Which strain along [100] under uniaxial stress gives Al3Ni2Pt (Fmm2) a uniaxial stress of -1.754 GPa, within 0.300 GPa? Calculations with CHGNet 0.3.0, carried out in the chgnet package, settle this. The accessible settings are limited to -2.4, -1.2, +1.2 and +2.4 %.

A first run at -2.4 % gives -3.248 GPa. Because more stretching needs more tensile stress, the search can respond to a value that is too low in a definite way. It continues with -1.2 %. That run gives -1.567 GPa. This lies within the tolerance of the target, and the search ends.